## A target bulk modulus among crystals that contain molybdenum

This search covers 11 crystals that contain molybdenum. The target is a bulk modulus of 268.6 GPa, within 5.0 GPa. PET-MAD-S 1.6 calculations in UPET are run for one candidate at a time.

The candidates and their formation energies, known from earlier calculations, are shown in the table below.

| candidate | formation energy (eV/atom) |
|---|---|
| TiVMoSi6 (P2) | -0.47 |
| HfNbMo2 (P2/m) | 0.00 |
| HfW2MoN4 (P3m1) | -0.62 |
| W2MoN3 (P3m1) | -0.19 |
| WMoSi3Ge (Pm) | -0.27 |
| RuWMo2 (Heusler) | 0.19 |
| Ti2NbMoN4 (Cmmm) | -1.33 |
| Ti4MoC5 (R-3m) | -0.86 |
| Ti3Mo5N8 (Pmm2) | -1.04 |
| VMoSi3Ge (Amm2) | -0.31 |
| TiNbMo2 (Heusler) | -0.09 |

Within crystals that contain molybdenum, the formation energies and bulk moduli from earlier results mostly move in opposite directions. A higher formation energy thus points to a lower bulk modulus. This guides which candidate is tried next. Candidate one is TiNbMo2. Its calculated bulk modulus is 148.6 GPa. The target is higher than this result. A candidate with a lower formation energy is therefore chosen. Ti3Mo5N8, at -1.04 eV/atom, gives 242.8 GPa. From a linear estimate through the last two points, the target lies at a formation energy of about -1.30 eV/atom. Ti2NbMoN4, at -1.33 eV/atom, comes closest and returns 270.9 GPa. This crystal fulfils the target of 268.6 GPa. The search is complete.